### Searching among crystals of space group I-4m2 for a given maximum zone-centre phonon frequency without LO shift

Which of 9 crystals of space group I-4m2 has a maximum zone-centre phonon frequency without LO shift of 309.2 cm⁻¹, to within 10.0 cm⁻¹? The maximum zone-centre phonon frequency without LO shift is calculated with PET-OMat-S in UPET 0.3.1, one candidate at a time.

From earlier calculations, the volume per atom of each candidate is already known, as listed below.

| candidate | volume per atom (Å³) |
|---|---|
| Al3SbP2 | 23.667 |
| Li2CoCuO4 | 8.642 |
| TbCoAgB2 | 12.876 |
| TiNbCoSi2 | 14.548 |
| AlGa2In2Sb5 | 32.581 |
| NbGa2Ru | 15.465 |
| Al2InAsP2 | 23.455 |
| AlGa2Sb3 | 30.089 |
| TaSi2C3 | 11.728 |

For crystals of space group I-4m2, earlier results indicate that the maximum zone-centre phonon frequency without LO shift is mostly lower where the volume per atom is larger. We let this steer the search.

We begin with AlGa2Sb3, and its maximum zone-centre phonon frequency without LO shift is found to be 320.9 cm⁻¹.

The result is above the target. The next candidate should have a larger volume per atom, and AlGa2In2Sb5, at 32.581 Å³, gives 304.1 cm⁻¹.

That matches the target of 309.2 cm⁻¹, so this crystal is the one sought.